Calculations with PBEsol in ABINIT 10.8.3 serve to establish the pressure at which CsBr (rock salt) attains a band gap of 4.59 eV, within 0.01 eV. The available runs are restricted to the settings 0, 1, 2 and 3 GPa.

The search starts at 0 GPa, where the result is 4.34 eV. Because the initial run was made at the extreme setting and its value was too low, the search could continue in one direction only. At 1 GPa the value is 4.49 eV. From the last two runs, a linear estimate puts the target at approximately 1.7 GPa. The next run is therefore at 2 GPa, the nearest setting available, and gives 4.59 eV. With this result the target of 4.59 eV is met within the tolerance, and the search ends.